The aim is to find the biaxial strain in the (0001) plane at which ZnCd5Te6 (P31m) has a volume per atom of 32.36 Å³, within 0.08 Å³. Each run is a PBEsol calculation in ABINIT. The search is limited to the settings -2, -1, 0, +1 and +2 %, since runs are possible there and nowhere else.

The first setting is 0 %, and it gives 33.13 Å³. The current result is too high, and stretching a crystal usually gives it more volume. The search therefore continues with −2 %, which gives 32.31 Å³. This result is close enough to the target, so no further run is needed.